Among 11 crystals that contain magnesium, one with a minimum direct gap of 2.518 eV (tolerance 0.090 eV) is sought. Each candidate is calculated in turn at the TASK level in GPAW 26.7.0. Geometry relaxation had been carried out with r2SCAN and was not repeated here.

The table below gives the mean atomic mass for each candidate.

```
candidate,structure,mean atomic mass (u)
MgTe,P4_2/mnm,76
Mg2GeSnO6,R3,34
MgZn2Se2S,Imm2,58
MgHgO2,R-3m,64
KMg2InS4,I-42m,41
MgHg3Se4,Pm,118
Ca2Mg4Bi3Sb,P3m1,93
RbMgSb,P4/nmm,77
MgHfCdGeO6,R3,48
Mg3ZnSi2O8,R-3m,23
MgTe,NiAs type,76
```

In earlier results for crystals that contain magnesium, mean atomic mass and minimum direct gap mostly change in opposite directions. Candidates are chosen accordingly.

The first candidate is MgTe (NiAs type). Its minimum direct gap comes out as 4.264 eV.

Too high. Moving to a higher mean atomic mass, the next run is MgHg3Se4 (mean atomic mass 118 u), with a result of 0.809 eV.

A linear estimate from the last two results gives a mean atomic mass of roughly 97 u. The closest remaining candidate is Ca2Mg4Bi3Sb (93 u), with a result of 2.512 eV.

With this result the target of 2.518 eV is met. This is the crystal sought.